Target: a minimum direct gap of 0.475 eV for Al2InAs2N (I-4m2), within 0.020 eV. Setting: biaxial strain in the (001) plane. Method: HSE06 in VASP. Before these calculations, the crystal structures were relaxed with r2SCAN. The available settings are limited to -1, 0, +1 and +2 %.

The first run, at -1 %, gives 0.178 eV.

Run one used an extreme setting, and its value was too low. That leaves settings on one side only, and 0 % comes next, giving 0.332 eV.

Drawing a straight line through the last two results puts the target near +0.9 %. We run the nearest available setting, +1 %, and get 0.477 eV.

That is within tolerance of the target, so the search stops here after three runs.